The strain along [1-100] under uniaxial stress at which ZrMoN2 (P-3m1) reaches a chosen density

The aim of this search is to find the strain along [1-100] under uniaxial stress at which the density of ZrMoN2 (P-3m1) reaches 7.80 g/cm³, within 0.01 g/cm³. The question is answered with MACE-MPA-0 calculations in MACE. For this question, the available settings are -2, -1, 0, +1 and +2 %. Runs at any setting in between cannot be made.

The first calculation, at 0 %, gives 7.83 g/cm³. So far the value is too high. Since stretching a crystal usually lowers its density, the next setting should lie on the side that corrects this, and +1 % was chosen. It gave 7.80 g/cm³. The value now agrees with the target of 7.80 g/cm³ within the tolerance, and the search is complete after two runs.